The aim is to identify, among 8 crystals that contain molybdenum, one with an elastic constant C13 of 14 GPa within 1 GPa. The candidates are calculated one after the other with SevenNet-l3i5+D3(BJ) in SevenNet.

The volume per atom of each candidate is known from earlier calculations and is listed in the table below.

```
candidate  structure  volume per atom (Å³)
Rb3Mo2Cl9   P6_3/mmc                  27.2
W2Mo2SeS7       P3m1                  17.7
MoS2             R3m                  17.3
Mo4SeS7         P3m1                  17.7
Nb2Mo2O11       R-3m                  16.0
WMoSe2S2       P-6m2                  18.5
MoTeSe         P-6m2                  22.0
MoS2        P6_3/mmc                  17.4
```

The selection makes use of the observation, from earlier results for crystals that contain molybdenum, that a larger volume per atom is mostly accompanied by a lower elastic constant C13.

As the first candidate, WMoSe2S2 is taken. Its elastic constant C13 comes out as 18 GPa. To lower the result, a crystal with a larger volume per atom is required, and MoTeSe, with 22.0 Å³, is selected. It gives 15 GPa. The target of 14 GPa is met within the tolerance, and the search among the crystals ends here.